The task is to find, among 17 films with (11-20) faces that contain cobalt, a crystal whose net spin moment per atom is 0.255 μB within 0.040 μB. Each candidate is computed in turn with PBEsol in VASP.

Before starting, we collect the density of states near the Fermi level of each candidate from earlier calculations in a table.

```
candidate           crystal structure                    film  DOS within 0.2 eV of the Fermi level (states/eV per atom)
Co3Ge2(11-20)                   P-6m2                   7.8 Å                                                      1.075
CoW(11-20)                    WC type                   8.1 Å                                                      1.173
CoNi(11-20)                   WC type                   6.1 Å                                                      1.405
Al2Co(11-20)                CdI2 type                   5.5 Å                                                      0.895
CoPt(11-20)                      R-3m                   5.3 Å                                                      1.288
AlCo2(11-20)                    P-3m1                   4.0 Å                                                      1.345
Co3Ni2Ru(11-20)                  P3m1                   7.6 Å                                                      1.440
La2CoCuO6(11-20)                  R-3                  10.9 Å                                                      0.644
MnCoSn(11-20)                P6_3/mmc                   8.6 Å                                                      0.811
CoCu2Ru(11-20)                   P3m1                   6.4 Å                                                      0.968
CoRh(11-20)                   WC type                   7.8 Å                                                      1.538
TaCo2Cu(11-20)                   P3m1                   4.0 Å                                                      1.018
InCo3Ni3Pd2(11-20)                  –  8 Å, In at the surface                                                      1.255
Co3CuPd2(11-20)                     –  8 Å, Cu at the surface                                                      1.071
CoNiPt(11-20)                    P3m1                   3.9 Å                                                      1.409
Al3Co3Cu3Ir(11-20)                  –  8 Å, Co at the surface                                                      0.744
Co3Si2(11-20)                   P-6m2                   3.8 Å                                                      1.009
```

To guide the choice, we use a trend from earlier results for films with (11-20) faces that contain cobalt: those with a higher density of states near the Fermi level mostly have a larger net spin moment per atom.

Starting with AlCo2(11-20), the calculation gives a net spin moment per atom of 0.779 μB. To bring the value down, Co3Si2(11-20) is calculated (density of states near the Fermi level 1.009 states/eV per atom, lower): 0.338 μB. A straight line through the last two results puts the target at a density of states near the Fermi level of about 0.946 states/eV per atom. Of the remaining candidates, CoCu2Ru(11-20) (0.968 states/eV per atom) comes nearest and gives 0.470 μB. The value for CoCu2Ru(11-20) went the wrong way, which shows that density of states near the Fermi level alone does not decide the outcome. We go on. To bring the value down, Al2Co(11-20) is calculated (density of states near the Fermi level 0.895 states/eV per atom, lower): 0.259 μB. This is the crystal we were looking for, so the search ends.